**Adjusting biaxial strain in the (110) plane to reach a set volume per atom for ZrSiO4 (F-43m)**

This report covers a search for the biaxial strain in the (110) plane that gives ZrSiO4 (F-43m) a volume per atom of 23.75 Å³ within 0.01 Å³, based on SevenNet-0 calculations in SevenNet 0.13.0. Runs can only be made at the following settings: -1.5, -1, -0.5 and 0 %.

Starting at 0 %, the result is 23.99 Å³.

Status: the value is too high. It is known that stretching a crystal usually gives it more volume. Setting -1 % lies on the side this indicates, and its result is 23.83 Å³.

A straight line through the two latest points meets the target near -1.50 %, so -1.5 % is chosen. Result: 23.75 Å³.

This agrees with the target within tolerance, which ends the search.